The question is at which strain along [001] under uniaxial stress the mean nearest-neighbour distance of Ba2ZrTiO6 (P4/mmm) reaches 2.175 Å, within 0.001 Å. Calculations with PBEsol in Quantum ESPRESSO answer it. Runs are available only at 0, +0.8, +1.6 and +2.4 %.

Starting at 0 %, the calculation gives 2.172 Å. The last result was too low. The next setting was chosen on the side indicated by a known effect. That effect is that stretching a crystal usually moves its atoms apart. With +1.6 %, the value is 2.179 Å. The last two runs, joined by a straight line, point to about +0.69 %. The next run is at +0.8 %, the nearest setting. It gives 2.175 Å. This is within the tolerance of the target, so the search stops.